## Maximum zone-centre phonon frequency without LO shift among crystals that contain titanium

Problem: which of 12 crystals that contain titanium has a maximum zone-centre phonon frequency without LO shift of 586.8 cm⁻¹, to within 10.0 cm⁻¹? We calculate the maximum zone-centre phonon frequency without LO shift with PET-OMat-S in UPET 0.3.1, one candidate at a time.

The bulk modulus of every candidate is already known from previous calculations. The values are collected here:

<table>
<tr><th>candidate</th><th>bulk modulus (GPa)</th></tr>
<tr><td>Ti3MoSi4 (Pm)</td><td>158.59</td></tr>
<tr><td>TiCdCu2Te4 (I-42m)</td><td>47.16</td></tr>
<tr><td>TiNi2PdSi4 (Pm)</td><td>137.17</td></tr>
<tr><td>Ti2VMoSi8 (P4/mmm)</td><td>154.25</td></tr>
<tr><td>Ti4Si3Ge (P2/m)</td><td>122.11</td></tr>
<tr><td>TiMo2 (P2_1/m)</td><td>188.85</td></tr>
<tr><td>TiAlAs (Fdd2)</td><td>108.74</td></tr>
<tr><td>TiCoNiMo (F-43m)</td><td>188.75</td></tr>
<tr><td>TiWCN (P3)</td><td>253.48</td></tr>
<tr><td>HfTiN (Cmmm)</td><td>192.84</td></tr>
<tr><td>TiAlCu (P3m1)</td><td>96.98</td></tr>
<tr><td>TiAlN2 (P4/mmm)</td><td>221.84</td></tr>
</table>

For crystals that contain titanium, earlier results suggest a simple rule: a higher bulk modulus usually means a higher maximum zone-centre phonon frequency without LO shift. We let this rule steer the search.

1. For TiNi2PdSi4, the first crystal we calculate, the maximum zone-centre phonon frequency without LO shift is 415.7 cm⁻¹.
2. With the value too low, the next choice is HfTiN, which has a higher bulk modulus of 192.84 GPa and gives 574.2 cm⁻¹.
3. The result is below target, so TiAlN2, with a higher bulk modulus of 221.84 GPa, is next. It gives 582.6 cm⁻¹.

This crystal matches the target of 586.8 cm⁻¹, and the search ends after three runs.